# Finding the biaxial strain in the (0001) plane at which Fe3CoNiPt (P3m1) reaches a target density of states near the Fermi level

The question addressed here is which biaxial strain in the (0001) plane brings the density of states near the Fermi level of Fe3CoNiPt (P3m1) to 0.998 states/eV per atom, to within 0.008 states/eV per atom, and it is answered by a series of PBEsol calculations with the unnamed plane-wave code. Before these calculations, the crystal structures had been relaxed with LDA. The setup permits computations at -2.25, -1.5, -0.75 and 0 %, and no further settings are included in the series.

The search opens with a run at 0 %, which gives 0.936 states/eV per atom. With the first run placed at the outermost setting and its result below the target, every remaining candidate lies on one side. The next step is -1.5 %, and it gives 1.057 states/eV per atom. A straight line through the last two runs reaches the target at about -0.77 %. The nearest available setting is -0.75 %, and there the calculation gives 1.000 states/eV per atom. The result therefore agrees with the target of 0.998 states/eV per atom within the tolerance, and no further runs are needed.